A screen of crystals that contain aluminium for a chosen elastic constant C13

Among 14 crystals that contain aluminium, we look for an elastic constant C13 of 48.8 GPa, give or take 3.0 GPa. The candidates are calculated one after another using LDA in CP2K. Earlier calculations give the formation energy of each candidate, listed below.

| candidate | formation energy (eV/atom) |
|---|---|
| Al2InAs2P (I-4m2) | -0.419 |
| Al3GaO6 (R3) | -3.071 |
| Al4AsP3 (I-42m) | -0.601 |
| Al2Cd2Se5 (P-3m1) | -0.647 |
| AlInS3 (P6_3/mmc) | -0.900 |
| Al2InSbP2 (I-4m2) | -0.311 |
| AlIn3Sb3P (R3m) | -0.138 |
| AlGa2As3 (I-4m2) | -0.385 |
| Al2InP2N (I-4m2) | -0.573 |
| Al3As2P (P3m1) | -0.538 |
| ScAlO3 (R3c) | -3.629 |
| Al2PN (R3m) | -0.848 |
| AlNO4 (I-4) | -1.390 |
| Al2Ge2Te5 (P-3m1) | -0.240 |

Among crystals that contain aluminium, a higher formation energy has mostly gone with a lower elastic constant C13 in earlier results, which helps us decide what to try.

1. First up is Al2Ge2Te5. Its elastic constant C13 is 22.1 GPa.
2. Since the result is below the target, we pick a crystal with a lower formation energy, namely AlNO4 (-1.390 eV/atom). It gives 49.2 GPa.

With this result within the tolerance, we have found our crystal after two runs in total.